The task is to find which of 8 crystals of the NiAs type has a Debye temperature of 1111 K, within 30 K. We calculate the Debye temperature for one candidate at a time with PET-MAD-S 1.6 in UPET. From earlier calculations we already know the mean nearest-neighbour distance of every candidate. The values are collected here:

| candidate | mean nearest-neighbour distance (Å) |
|---|---|
| AlCu | 2.5705 |
| SiC | 2.0271 |
| AlN | 2.0322 |
| AlAs | 2.6314 |
| NbS | 2.5298 |
| NbP | 2.5426 |
| GeSn | 2.9071 |
| AlP | 2.5218 |

The choice is guided by what earlier results show for crystals of the NiAs type: where the mean nearest-neighbour distance is larger, the Debye temperature is mostly lower.

1. Our first candidate, AlCu, gives a Debye temperature of 431 K.
2. We are below the target. The next crystal, SiC, has a smaller mean nearest-neighbour distance (2.0271 Å) and gives 1122 K.

That matches the target within the tolerance, and the search ends with this crystal.